Searching crystals that contain tantalum for a given density of states near the Fermi level

Find which of 11 crystals that contain tantalum has a density of states near the Fermi level within 0.02 states/eV per atom of 0.72 states/eV per atom. Each candidate is calculated in turn, using r2SCAN in VASP 6.6.1.

The following table lists the mean nearest-neighbour distance for each candidate, taken from earlier calculations.

\begin{tabular}{lr}
\hline
candidate & mean nearest-neighbour distance (Å) \\
\hline
Ta2Ni (I4/mcm) & 2.558 \\
Ti2TaNbSi4 (Pmmm) & 2.576 \\
TaWSi4 (Cmmm) & 2.648 \\
Ta3Nb2N5 (Amm2) & 2.221 \\
Ca2TaFeO6 (P4/mmm) & 2.078 \\
Ta2Br (C2/m) & 2.682 \\
TaPd (P4/nmm) & 2.699 \\
ZrTiTa2Si4 (Pm) & 2.512 \\
Ta3VC2 (P3m1) & 2.145 \\
Ta2Nb2CrN5 (P-6m2) & 2.186 \\
Ta2AlC (P6\_3/mmc) & 2.345 \\
\hline
\end{tabular}

Among crystals that contain tantalum, a larger mean nearest-neighbour distance has mostly gone with a higher density of states near the Fermi level in earlier results, and we use this to choose. Starting with Ti2TaNbSi4, the calculated density of states near the Fermi level is 0.40 states/eV per atom. The result is too low, so a crystal with a larger mean nearest-neighbour distance comes next: Ta2Br, with a mean nearest-neighbour distance of 2.682 Å. It gives 0.73 states/eV per atom. We have found the crystal matching 0.72 states/eV per atom, after two runs.